**Finding the biaxial strain in the (001) plane at which Si2N2O (Cmc2_1) reaches the wanted volume per atom**

The question was what biaxial strain in the (001) plane brings the volume per atom of Si2N2O (Cmc2_1) to 10.884 Å³, give or take 0.050 Å³. I searched for the answer with PET-MAD-S 1.6 in UPET. Runs are possible only at -4.5, -3, -1.5 and 0 %.

At 0 %, the first result was 11.898 Å³. The value so far was too high. Since stretching a crystal usually gives it more volume, I knew which side to go to, and the next run at −3 % gave 11.237 Å³. A straight line through the last two runs reaches the target at about −4.6 %. The nearest setting I could use was −4.5 %, and it gave 10.898 Å³. Close enough to the target, so I stopped here.